Using Quantum ESPRESSO 7.5 at the PBE level, I search for the pressure that brings the volume per atom of AlAuO2 (R-3m) to 11.207 Å³, with a tolerance of 0.020 Å³. For this question I was limited to 0, 1.5, 3 and 6 GPa.

My first run, at 0 GPa, gives 11.325 Å³.

At this point my result was too high. It is known that pressure lowers the volume per atom, so the next setting I chose was 1.5 GPa, and it yielded 11.202 Å³.

This is close enough to 11.207 Å³ to meet the tolerance, and I stopped there.